Candidates are taken from 10 crystals of space group Imma and calculated one by one with GPAW at the HSE06@PBE level, until one has a band gap within 0.090 eV of 5.147 eV. Crystal structures were relaxed with r2SCAN before these calculations.

Each candidate is listed with its known mean atomic mass.

<table>
<tr><th>candidate</th><th>mean atomic mass (u)</th></tr>
<tr><td>LaZrNO2</td><td>55.23</td></tr>
<tr><td>LiWBiO6</td><td>55.08</td></tr>
<tr><td>Ba2Ta2O7</td><td>68.05</td></tr>
<tr><td>LiBiI4</td><td>120.59</td></tr>
<tr><td>LiWSbO6</td><td>45.39</td></tr>
<tr><td>MgZnSnO4</td><td>38.91</td></tr>
<tr><td>ZnAlGaO4</td><td>32.30</td></tr>
<tr><td>LiWAsO6</td><td>40.19</td></tr>
<tr><td>LiTaTeO6</td><td>45.72</td></tr>
<tr><td>YAlO3</td><td>32.78</td></tr>
</table>

Among crystals of space group Imma, a higher mean atomic mass has mostly gone with a smaller band gap in earlier results, and the search uses this.

Candidate 1: LiTaTeO6, result 4.156 eV. This is too low, so a crystal with a lower mean atomic mass is next: ZnAlGaO4, with 32.30 u. It gives 5.089 eV. Search complete: this crystal meets 5.147 eV.